# Finding the biaxial strain in the (0001) plane at which WSeS (P-6m2) reaches a target mean nearest-neighbour distance

We look for the biaxial strain in the (0001) plane that brings the mean nearest-neighbour distance of WSeS (P-6m2) to 2.4669 Å (tolerance 0.0008 Å), calculating with PBE+D3(BJ) in VASP. Keep in mind that runs are restricted to -3, -2, -1 and 0 %.

At 0 %, the result is 2.4726 Å. We are too high at the moment. Since stretching a crystal usually moves its atoms apart, -2 % is the sensible next step. It comes out at 2.4613 Å. A straight line through the last two runs reaches the target at about -1.0 %. The nearest available setting is -1 %, which gives 2.4669 Å. With 2.4669 Å at -1 %, the target is met after three runs.